**Searching crystals of four elements for a target elastic constant C11**

We search 9 crystals of four elements for one with an elastic constant C11 of 431.19 GPa within 10.00 GPa, calculating the elastic constant C11 with PET-OMat-S in UPET 0.3.1 for one candidate at a time. Earlier calculations provide the mean nearest-neighbour distance for every candidate, as the following table shows.

| candidate | structure | mean nearest-neighbour distance (Å) |
|---|---|---|
| CdW6PbSe6 | P-6 | 2.751 |
| TiTaNb4N6 | P3m1 | 2.182 |
| YSc2In2N5 | R3m | 2.313 |
| TaCr3CN3 | P3m1 | 2.065 |
| Zn6Te3Se2S | P3m1 | 2.506 |
| FeNiC2O6 | R-3 | 1.466 |
| Ti2Pt2SiGe | R3m | 2.550 |
| InNi2BiSb2 | R3m | 2.703 |
| Y4InAgHg2 | R-3m | 3.182 |

For crystals of four elements, earlier results link a larger mean nearest-neighbour distance to a lower elastic constant C11 in most cases, which directs the search. The first candidate, Ti2Pt2SiGe, gives 254.31 GPa. To bring the value up, we select TaCr3CN3, whose mean nearest-neighbour distance of 2.065 Å is smaller, and obtain 450.88 GPa. The last two results place the target at a mean nearest-neighbour distance of about 2.114 Å on a straight line. Nearest among the remaining crystals is TiTaNb4N6 (2.182 Å), which gave 353.54 GPa. Search terminated without result. From the results so far and the search rule, the sought crystal should have a mean nearest-neighbour distance between 2.065 Å and 2.182 Å. None of the untried candidates falls in this interval. Closest value obtained: 450.88 GPa, for TaCr3CN3.